Which of 12 crystals of four elements has a volume per atom of 16.1 Å³, within 0.7 Å³? I calculate the volume per atom one candidate at a time with PBEsol in VASP. Each candidate's mean atomic mass is known in advance. The table gives it.

\begin{tabular}{lrr}
\hline
candidate & structure & mean atomic mass (u) \\
\hline
La3Fe4Ir4B6 & Fmm2 & 86.70 \\
InNiAuPd & P3m1 & 119.23 \\
Mg2GeSnO6 & Cm & 33.59 \\
CdFeIrPb & P4mm & 141.92 \\
Al4Cu4PdSn & Cm & 58.72 \\
MgCd2TeS2 & P3m1 & 73.47 \\
MgZn4CdO6 & P2/m & 41.19 \\
LiSiBO4 & I-4 & 15.69 \\
BaNi2N2O8 & R-3 & 31.59 \\
Zr2AuBiO6 & P4/mmm & 68.44 \\
K2Na2Br2O & I4/mmm & 42.85 \\
HfCoRuSi2 & Cmme & 78.93 \\
\hline
\end{tabular}

Guide for the choice: in earlier results for crystals of four elements, crystals with a higher mean atomic mass have mostly had a larger volume per atom.

The search begins with LiSiBO4, with a volume per atom of 9.5 Å³.

Since the value falls short, I move to a higher mean atomic mass and choose Al4Cu4PdSn (58.72 u). The result is 14.8 Å³.

A linear estimate places the target at about 69.27 u in mean atomic mass. Among the remaining crystals, Zr2AuBiO6 (68.44 u) is nearest. Its result is 13.6 Å³.

Zr2AuBiO6 moved the result further from the target, so the mean atomic mass alone is not a reliable guide. Since the value falls short, I move to a higher mean atomic mass and choose La3Fe4Ir4B6 (86.70 u). The result is 12.8 Å³.

For La3Fe4Ir4B6, the value went the wrong way, which shows that the mean atomic mass is only part of the picture. Since the value falls short, I move to a higher mean atomic mass and choose InNiAuPd (119.23 u). The result is 15.8 Å³.

That puts it within the tolerance of the target, so this is the crystal sought, found after five runs.